Which of 12 crystals of three elements has a maximum zone-centre phonon frequency without LO shift of 785 cm⁻¹, within 20 cm⁻¹? We calculate the maximum zone-centre phonon frequency without LO shift for one candidate at a time with optB88-vdW in SIESTA 5.4.2.

Earlier calculations give the bulk modulus of each candidate, as listed below.

<table>
<tr><th>candidate</th><th>structure</th><th>bulk modulus (GPa)</th></tr>
<tr><td>GaBN2</td><td>R3m</td><td>225.04</td></tr>
<tr><td>YAlO3</td><td>cubic perovskite</td><td>206.00</td></tr>
<tr><td>CdHgS2</td><td>P3m1</td><td>54.77</td></tr>
<tr><td>TiZnNi2</td><td>Pmmm</td><td>174.93</td></tr>
<tr><td>WMoTe4</td><td>P-6m2</td><td>49.47</td></tr>
<tr><td>GeSeS</td><td>P2/m</td><td>39.83</td></tr>
<tr><td>Al4PN3</td><td>Cm</td><td>141.30</td></tr>
<tr><td>PtSnS4</td><td>C2/m</td><td>40.15</td></tr>
<tr><td>Al2SeS</td><td>R3m</td><td>30.80</td></tr>
<tr><td>TaBiBr8</td><td>P2/m</td><td>19.99</td></tr>
<tr><td>SrZnO2</td><td>P4/mmm</td><td>103.71</td></tr>
<tr><td>Zn4TeSe3</td><td>R3m</td><td>60.46</td></tr>
</table>

Among crystals of three elements, earlier results indicate that the bulk modulus and the maximum zone-centre phonon frequency without LO shift tend to rise together. This is used to guide the choice. We begin with Zn4TeSe3, whose maximum zone-centre phonon frequency without LO shift comes out as 243 cm⁻¹. With the result below the target, we try GaBN2, whose bulk modulus of 225.04 GPa is higher. Its result is 1058 cm⁻¹. A straight line through the last two results puts the target at a bulk modulus of about 169.91 GPa. Of the remaining candidates, TiZnNi2 (174.93 GPa) comes closest, and it gives 298 cm⁻¹. A linear estimate from the last two results points to a bulk modulus near 207.04 GPa. The nearest remaining candidate is YAlO3, at 206.00 GPa, which yields 778 cm⁻¹. So this crystal is the one sought, found in four runs.